The volume per atom of Si3GeSnC3 (Cm) and the share of Si replaced by Pb that delivers it

Calculations with PBEsol, run in GPAW 26.7.0, are used to find the share of Si replaced by Pb that brings the volume per atom of Si3GeSnC3 (Cm) to 15.0 Å³, allowing 0.4 Å³ either way. Any answer has to come from a short list, since runs are available at 0, 33.3, 66.7 and 100 % and nowhere in between.

Starting at 100 %, we obtain 20.4 Å³. The search began at an extreme setting, and the result came out too high. That leaves settings on one side only. Trying 66.7 % next gives 17.8 Å³. A straight line through the last two runs reaches the target at about 31 %. The nearest available setting is 33.3 %, which gives 15.7 Å³. That moved in the right direction but fell short, so we go further, to 0 %, and get 13.8 Å³. No available setting hits the target. The neighbouring settings 0 % and 33.3 % bracket 15.0 Å³, yet both miss it by more than the tolerance allows. The nearest result comes from 33.3 %, with 15.7 Å³. Interpolating linearly between them puts the target at roughly 21 %.